Among 9 crystals of three elements, we look for a density of 9.4 g/cm³ with a tolerance of 0.2 g/cm³. The density of each candidate is calculated with BLYP in the unnamed code, one at a time.

We already know the mean atomic mass of each candidate. These values are listed here.

```
candidate                 mean atomic mass (u)
Ga3As2P (Imm2)                            65.0
ZrHf3O8 (P-42m)                           62.9
Li9Bi2Sb (Immm)                           50.2
AlPO4 (I-4)                               20.3
In3As2P (Imm2)                            87.5
Hf3SnO8 (P-43m)                           65.2
BPO4 (I-4)                                17.6
KTaO3 (cubic perovskite)                  53.6
MgSiO3 (R-3)                              20.1
```

To decide which candidate to try, we use what is known about crystals of three elements. Earlier results show that those with a higher mean atomic mass mostly have a higher density. The first candidate is KTaO3. Its density comes out as 6.7 g/cm³. To raise the result, we choose a higher mean atomic mass. The candidate Hf3SnO8 (65.2 u) gives 9.3 g/cm³. This crystal meets the target of 9.4 g/cm³ within the tolerance. The search ends here, after two runs.